## Tuning the lattice parameter a of GaAs (zinc blende) through the pressure

At which pressure does the lattice parameter a of GaAs (zinc blende) come to 5.631 Å, within 0.002 Å? This question is answered here with r2SCAN calculations in GPAW 26.7.0. Only the settings 0, 0.5, 1, 1.5 and 2 GPa were available for the runs.

The search begins at 0 GPa, where the result is 5.679 Å. Physics gives a clear hint here: pressure usually shortens the lattice parameters. With the value too high, the next setting to try was 0.5 GPa, and it produced 5.667 Å. The last two runs give a straight line that meets the target at roughly 2.00 GPa, and the run at the closest available setting, 2 GPa, gives 5.631 Å. As this falls within the allowed deviation from 5.631 Å, the search stopped here, having taken three runs in total.

Every run described in this section appears in the table below, ordered from first to last.

```
pressure (GPa)  a (Å)
0               5.679
0.5             5.667
2               5.631
```